## Locating a target lattice parameter c for FeNi (R-3m) by scanning the share of Ni replaced by Pt

Using the unnamed code at the PBE level, we search for the share of Ni replaced by Pt that brings the lattice parameter c of FeNi (R-3m) to 4.5845 Å within 0.0100 Å. The accessible settings are limited to 0, 33.3, 66.7 and 100 %.

We start at 33.3 % and obtain 4.5023 Å. Below target after one run, the search continues at 0 %, with a result of 4.3822 Å. Linear estimation from the last two points suggests about 56 %, so 66.7 % is run next, yielding 4.5796 Å. This value is within the tolerance, and the search stops here after three runs.

The table below collects every run reported here, ordered as carried out.

| share replaced (%) | c (Å) |
|---|---|
| 33.3 | 4.5023 |
| 0 | 4.3822 |
| 66.7 | 4.5796 |